## Finding the strain along [001] under uniaxial stress at which Mn2ZnFeC (P4/mmm) reaches a target mean nearest-neighbour distance

The task is to bring the mean nearest-neighbour distance of Mn2ZnFeC (P4/mmm) to 2.072 Å, within 0.001 Å, by changing the strain along [001] under uniaxial stress. Each run is a PBE calculation in VASP. We can only run the calculation at -0.8, 0, +0.8 and +1.6 %. No other settings are available.

Our first calculation is at 0 %. It yields 2.067 Å. With the value too low, and knowing that stretching a crystal usually moves its atoms apart, we choose +1.6 %. This run gives 2.078 Å. By a straight line through the last two runs, the target lies near +0.73 %. The nearest setting is +0.8 %. It yields 2.072 Å. It is within the tolerance. So three runs were enough to reach the target.

Each run is shown below, in the order in which it was made.

| strain (%) | mean nearest-neighbour distance (Å) |
|---|---|
| 0 | 2.067 |
| 1.6 | 2.078 |
| 0.8 | 2.072 |